# Which of the crystals of space group P-3m1 comes closest to a target volume per atom

Which of these 9 crystals of space group P-3m1 has a volume per atom of 11.7 Å³, give or take 0.6 Å³? One candidate at a time, PBE calculations in SIESTA answer that. Already known for every crystal is the mean atomic mass, given in the table below.

```
candidate  mean atomic mass (u)
Cs4AgRhC4                 79.05
LiAgSn2                   88.06
Al3Co2Ni                  42.92
CdSn2S3                   74.33
Cu2Pt                    107.39
AlIn2N3                   49.77
BaCd2As2                 102.40
Cd2TeSe                  107.85
NaLiSn4O6                 50.06
```

Earlier results for crystals of space group P-3m1 show that those with a higher mean atomic mass mostly have a larger volume per atom, which helps guide the choice.

I began with NaLiSn4O6 and got a volume per atom of 15.8 Å³. Too high. Moving to a lower mean atomic mass, the next candidate is Al3Co2Ni at 42.92 u, giving 11.9 Å³. It falls within the tolerance, so the crystal has been found.